The target is a density of 5.32 g/cm³, with a tolerance of 0.10 g/cm³, among 12 crystals of space group P2/m that contain oxygen. Each candidate is calculated in turn with r2SCAN in VASP 6.6.1. Known values of mean atomic mass for all candidates are listed here.

```
candidate   mean atomic mass (u)
Zr2SiGeO8                   34.3
AlInCu2O4                   41.6
Co2CuPdO4                   44.0
Mg4HfSnO8                   37.3
Li4CrFe3O8                  23.5
Mg4ZrSnO8                   31.1
Bi4S3O3                     98.0
TlCu7O4                     59.4
Mg4TiSnO8                   28.0
InCu7O4                     52.0
Cd4SiSnO8                   51.7
TiCu3O4                     37.8
```

Within crystals of space group P2/m that contain oxygen, earlier results point to a higher density for those with a higher mean atomic mass, in most cases. This serves as a guide in the search.

1. The search begins with AlInCu2O4, which gives 5.87 g/cm³.
2. That is too high, so a crystal with a lower mean atomic mass comes next: Mg4ZrSnO8, with 31.1 u. It gives 4.59 g/cm³.
3. A linear estimate from the last two results gives a mean atomic mass of about 37.1 u. With 37.3 u, Mg4HfSnO8 is the closest of the remaining crystals, and it yields 5.56 g/cm³.
4. Drawing a straight line through the last two points, the target lies near a mean atomic mass of 35.8 u. The closest candidate left is Zr2SiGeO8, at 34.3 u, with a result of 5.30 g/cm³.

Here the search is complete. This is the crystal that matches 5.32 g/cm³.